At what pressure does the change in volume per atom of Sc2TaNbO8 (Pnc2) reach −2.157 %, within 0.300 %? Calculations with MACE-MPA-0 in MACE 0.3.16 answer this. The available settings are 4, 8, 12 and 16 GPa. No others can be computed.

We start at 12 GPa and get −5.540 %. That is too low. One run does not show which way to go, so we try 16 GPa. This gives −7.066 %. A linear estimate from the last two points gives about 3.1 GPa. We run the closest available setting, 4 GPa, and get −2.039 %. That is within the tolerance, so no further run is needed. Total: three runs.